Calculations with PBE in VASP were used to find the biaxial strain in its plane that brings the band gap of WMoSe4 (single layer) to 1.301 eV within 0.020 eV. The computed settings are restricted to 0, +1, +2 and +4 %.

The initial calculation at 0 % yields 1.464 eV.

A value that is too high at the very end of the range leaves only the settings on one side to be tried, and the search accordingly moved to +1 %, where the result was 1.378 eV.

From a straight line through the previous two runs, the target is expected at about +1.9 %. The next run was therefore made at +2 % and gives 1.289 eV.

With this result inside the tolerance, the search is complete. It required three runs.